The question is at which pressure the lattice parameter b of HfTi2VSi4 (Pmm2) comes to 7.3762 Å, within 0.0050 Å. It was answered by calculations with r2SCAN using VASP. Results can be obtained at 0, 2, 4 and 8 GPa, and at no other settings.

The calculation at 8 GPa, the first of the series, gave 7.3022 Å.

Because pressure usually shortens the lattice parameters, a value that is too low indicates on which side the next setting should lie. Accordingly, 2 GPa was tried, with a result of 7.3779 Å. With this, the target was reached to within the tolerance after two runs in total.